This search looks for the thickness of a film with (100) faces that gives CaMnSi (P4/nmm) a density of states near the Fermi level of 0.800 states/eV per atom, within 0.002 states/eV per atom. All runs use LDA in VASP 6.6.1. Relaxation of the structures preceded these runs and used PBEsol. The available settings are 3.9, 5.8, 7.8 and 9.7 Å. No others can be run.

At 3.9 Å, the first calculation gives 0.940 states/eV per atom. An extreme setting was used for the first run. The value it gave was too high. The search can only move one way from there. 7.8 Å came next. It gave 0.803 states/eV per atom. The change was in the right direction. A further step to 9.7 Å gives 0.799 states/eV per atom. The target was 0.800 states/eV per atom. This result is within the tolerance. No further runs are needed.